# Films with (010) faces: selection by electron affinity

Target: an electron affinity of 4.15 eV, within 0.10 eV. Candidates: 10 films with (010) faces. Each is calculated in turn with PBE, using VASP. All calculations use structures relaxed earlier with PBEsol. Table: band gap for each candidate, from earlier calculations.

| candidate | crystal structure | film | band gap (eV) |
|---|---|---|---|
| ZrO2(010) | P2_1/c | 5.2 Å | 2.12 |
| NaLiS2(010) | C2/m | 6.9 Å | 0.94 |
| Na2CdCl4(010) | Pbam | 17.7 Å | 3.92 |
| HfTiO4(010) | P2_12_12 | 10.2 Å | 2.88 |
| CaF2(010) | Pnma | 3.6 Å | 7.59 |
| CuAgSnSe3(010) | Cm | 4.1 Å | 0.60 |
| ScInN2(010) | Pna2_1 | 10.6 Å | 1.66 |
| RbBSe3(010) | P2_1/c | 12.3 Å | 1.72 |
| V2O5(010) | Pmmn | 11.5 Å | 1.18 |
| Li2AlGaO4(010) | C2/m | 5.7 Å | 3.07 |

The choice uses a trend from earlier results for films with (010) faces: where the band gap is larger, the electron affinity is mostly smaller.

First candidate: ScInN2(010), with 2.81 eV. To raise the result, the next crystal has a smaller band gap: CuAgSnSe3(010), 0.60 eV, giving 4.47 eV. Linear estimate from the last two results: band gap about 0.80 eV. The nearest remaining candidate, NaLiS2(010) at 0.94 eV, gives 3.57 eV. After three runs, the search ends without a match. The results so far and the rule that guided the search put the wanted band gap between 0.60 eV and 0.94 eV, but no untried candidate falls in that range. The closest result was that of CuAgSnSe3(010), at 4.47 eV.